At which biaxial strain in the (001) plane does the birefringence of Na3ClO (Pm-3m) reach -0.0035, within 0.0006? We answer this with a series of LDA calculations in the unnamed plane-wave code. Because the runs could be performed only at -2, -1, 0, +1 and +2 %, the search for the wanted value is restricted to these settings.

The search opens with a run at 0 %, which gives 0.0000. The result lies above the target, and with only one run the direction is unknown, so a second run follows at -1 %, giving 0.0032. From the last two runs, a linear estimate puts the target at roughly +1.1 %. At +1 %, the closest setting available, the result is -0.0032. This lies within the tolerance, so the search ends here.